Target density of CdTe (zinc blende) and the corresponding share of Cd replaced by Hg

The question is at which share of Cd replaced by Hg the density of CdTe (zinc blende) comes to 7.893 g/cm³, within 0.100 g/cm³. It was answered by calculations with PBEsol using VASP. Runs are restricted to the settings 0, 25, 50, 75 and 100 %.

The search was begun at 50 %, where 6.850 g/cm³ was obtained.

As the value was too low and the direction of change was not yet known, a second run was made at 100 %. It gave 7.875 g/cm³. With this, the target was reached to within the tolerance after two runs in total.